### MgAl2C2 (P-3m1): search over biaxial strain in the (11-20) plane for a target minimum direct gap

Calculations with PBEsol in ABINIT were used to find the biaxial strain in the (11-20) plane that brought the minimum direct gap of MgAl2C2 (P-3m1) to 2.69 eV, within 0.01 eV. We could run the calculations at -2.4, -1.6, -0.8 and 0 %, and at no other settings.

The series began at 0 %, with a result of 2.91 eV. The first run had used a setting at one end of the range, and its result was too high. Only settings on one side were left, so −0.8 % came next. It gave 2.85 eV. A linear estimate placed the target at about −2.93 %. The run was made at −2.4 % instead, as the nearest possible setting, and gave 2.69 eV. That met the target within the tolerance. The search was closed after three runs.